Which pressure gives Ta5Ge3Sn3C5 (P3m1) a density of 9.085 g/cm³, within 0.030 g/cm³? Runs with rev-vdW-DF2 in VASP settle this. Only 0, 2, 4 and 8 GPa may be used as settings for the runs.

At 2 GPa the result is 9.154 g/cm³.

At present the value is too high. It is known that pressure raises the density, so the search moves to 0 GPa. This gives 8.984 g/cm³.

No setting meets the tolerance. The neighbouring settings 0 GPa and 2 GPa give results either side of the target of 9.085 g/cm³, but neither lies close enough. The nearer is 2 GPa, with 9.154 g/cm³, and a straight line between the two results reaches 9.085 g/cm³ at about 1.2 GPa.